This search aims to identify, among 10 crystals that contain ruthenium, one whose density of states near the Fermi level equals 0.250 states/eV per atom within 0.040 states/eV per atom. The density of states near the Fermi level of each candidate is computed individually with WC in FLEUR. Structural relaxation had been performed separately, with r2SCAN, before the values reported here were computed.

Values of mean atomic mass, already available for each candidate, are as follows.

```
candidate,structure,mean atomic mass (u)
Al3NiRu2,Cmmm,56.96
Al6CuRu2,C2/m,47.51
NiRu3,Pmm2,90.48
PtRu,WC type,148.07
Ti5Ru3,P4/mmm,67.82
NiRu5,P-6m2,94.01
TaAlNiRu,P4mm,91.92
TiNi3Ru3Mo,P4mm,77.89
IrRu3,Pmm2,123.86
CoRu,NiAs type,80.00
```

In earlier results for crystals that contain ruthenium, the densities of states near the Fermi level and mean atomic masses mostly rise together: a higher mean atomic mass goes with a higher density of states near the Fermi level. The search draws on this.

For Ti5Ru3, the first candidate, the result is 0.727 states/eV per atom. This is above the target, so a crystal with a lower mean atomic mass is taken next. The choice is Al6CuRu2, whose mean atomic mass is 47.51 u, and it gives 0.208 states/eV per atom. On a linear estimate from the last two results, the target corresponds to a mean atomic mass of about 49.15 u. The nearest remaining candidate is Al3NiRu2, with 56.96 u. It gives 0.263 states/eV per atom. This satisfies the tolerance, so the crystal is the one sought. The search required three runs in total.